We searched 13 crystals that contain vanadium for one with a formation energy of −0.8474 eV/atom (within 0.0600 eV/atom). Candidates were calculated one after another with PBE in CP2K 2026.2. Each candidate's mean atomic mass was available before the search:

```
candidate           mean atomic mass (u)
TaNb3V2N6 (P-62m)                   53.8
VMo3N2 (C2/m)                       61.1
Ti3VC2N2 (R-3m)                     30.8
TaVRe2 (P2/m)                      151.1
Li2TaVN4 (C2/m)                     37.7
VGaO4 (P-42_1m)                     30.8
VNiMo2Si2 (Pmma)                    59.6
V7WCN5 (Amm2)                       44.5
TaVCN (P3m1)                        64.5
V3CrTe6 (R-3)                       97.0
ZrV2 (cubic Laves)                  64.4
VInO4 (P-42_1m)                     38.3
TiNbV2S8 (Cmm2)                     41.6
```

For crystals that contain vanadium, earlier results indicated that the formation energy is mostly higher where the mean atomic mass is higher. The choice was guided by this. We started with VNiMo2Si2, which gave −0.3501 eV/atom. Too high. The next candidate, Ti3VC2N2, had a lower mean atomic mass of 30.8 u and came out at −1.2693 eV/atom. From a linear estimate through the last two results, the target lay near a mean atomic mass of 44.0 u. Of the candidates left, V7WCN5 came closest with 44.5 u. It gave −0.8269 eV/atom. That matched the target of −0.8474 eV/atom, and no further crystals were checked.